The question is at which number of layers the band gap of InS (P6_3/mmc) reaches 1.462 eV, within 0.040 eV. I approached it with PBE+D3(BJ) calculations in GPAW. The available settings are limited to 1, 2, 3 and 4 layers, so the answer has to be taken from among these.

At 4 layers, the calculation gives 1.102 eV. An extreme setting was used first, and the value it produced is too low. The remaining options are all on one side, so the next run is at 3 layers, with the result 1.224 eV. Going further in the same direction, at 2 layers, the result was 1.444 eV. This lies within the tolerance, so the search ends here.